### Search among copper-doped crystals for a target substitution energy

The question addressed was which of 11 copper-doped crystals would have a substitution energy of 4.74 eV with a tolerance of 0.20 eV. Calculations with SevenNet-0 in SevenNet were performed on one candidate at a time.

The table below gives the distance to the site's neighbours of every candidate, as known from previous calculations.

```
candidate   crystal structure                      defect  mean distance to neighbours (Å)
MgIn3Pt2                  R3m  Cu-doped, cell of 24 atoms                            2.770
Mg3ZnO4                  P2/m  Cu-doped, cell of 32 atoms                            2.157
Mg2Hf3O8               P6_3mc  Cu-doped, cell of 26 atoms                            2.135
Ni3S4                   Fd-3m  Cu-doped, cell of 28 atoms                            2.252
PdPtSi           half-Heusler  Cu-doped, cell of 24 atoms                            2.481
ZnCdTeSe                  R3m  Cu-doped, cell of 28 atoms                            2.506
Zn3SeS2                    R3  Cu-doped, cell of 24 atoms                            2.352
ZrHfO4                  P-4m2  Cu-doped, cell of 24 atoms                            1.910
NiPdSiGe               Pmc2_1  Cu-doped, cell of 32 atoms                            2.479
BeCo                CsCl type  Cu-doped, cell of 32 atoms                            2.363
Hf2NiPtGe2              P-4m2  Cu-doped, cell of 24 atoms                            2.572
```

Earlier results for copper-doped crystals showed that those with a larger distance to the site's neighbours mostly had a lower substitution energy, and this guided the choice of candidates.

1. The search began with Cu-doped MgIn3Pt2, which gave a substitution energy of 1.43 eV.
2. To raise the result, a candidate with a smaller distance to the site's neighbours was selected, namely Cu-doped ZnCdTeSe (2.506 Å). It gave 0.97 eV.
3. The result for Cu-doped ZnCdTeSe moved away from the target, contrary to the rule of thumb, which showed that the distance to the site's neighbours was not the only factor. Being too low, the result led to the choice of Cu-doped Mg3ZnO4, a crystal with a smaller distance to the site's neighbours of 2.157 Å, which yielded 1.84 eV.
4. As the value fell short of the target, the next candidate was Cu-doped ZrHfO4, whose distance to the site's neighbours was smaller at 1.910 Å. The result was 10.77 eV.
5. A straight line through the last two results put the target at a distance to the site's neighbours of about 2.077 Å. Of the candidates left, Cu-doped Mg2Hf3O8 came nearest, at 2.135 Å, and it gave 4.72 eV.

The value agreed with the target of 4.74 eV, so this crystal was taken as the one sought.